# The density of CuHClF (R3m) as a function of biaxial strain in the (0001) plane

A series of PET-MAD-S 1.6+D3(BJ) calculations in UPET was undertaken to establish the biaxial strain in the (0001) plane at which the density of CuHClF (R3m) lies within 0.007 g/cm³ of 2.867 g/cm³. Only the settings -1, 0, +1 and +2 % are open to calculation in the present work.

The initial run was made at -1 % and produced 2.962 g/cm³. The value obtained so far is too high. Since stretching a crystal usually lowers its density, the next run was made at +1 %, which gives 2.868 g/cm³. The search is therefore complete, having required two runs in total.